**Which strain along [1-100] under uniaxial stress gives GaInSb2 (P3m1) the density I wanted**

The question is at which strain along [1-100] under uniaxial stress the density of GaInSb2 (P3m1) reaches 5.62 g/cm³, within 0.01 g/cm³. I answered it with PET-MAD-S 1.6+D3(BJ) calculations in UPET 0.3.1. The only settings I can do runs at are -2, -1, 0, +1 and +2 %.

At 0 % the first calculation gives 5.65 g/cm³.
The result so far is too high, and stretching a crystal usually lowers its density. That points to +2 %, and the run there gave 5.60 g/cm³.
Linearly, the last two runs point to about +1.2 %. I used +1 %, the nearest available setting, which comes out at 5.62 g/cm³.
That falls inside the tolerance, and the search took three runs in total.